Finding the biaxial strain in the (10-10) plane that gives Ga2InBi3 (P3m1) a target mean nearest-neighbour distance

At which biaxial strain in the (10-10) plane does the mean nearest-neighbour distance of Ga2InBi3 (P3m1) reach 2.7761 Å, within 0.0010 Å? Answered by PET-OMAD-S calculations in UPET. Choice of setting is restricted to 0, +0.75, +1.5 and +2.25 %.

Start at 0 %, giving 2.7682 Å. The result so far is too low, and stretching a crystal usually moves its atoms apart. +0.75 % is therefore next and gives 2.7766 Å. The target of 2.7761 Å is met within tolerance, so the search stops here.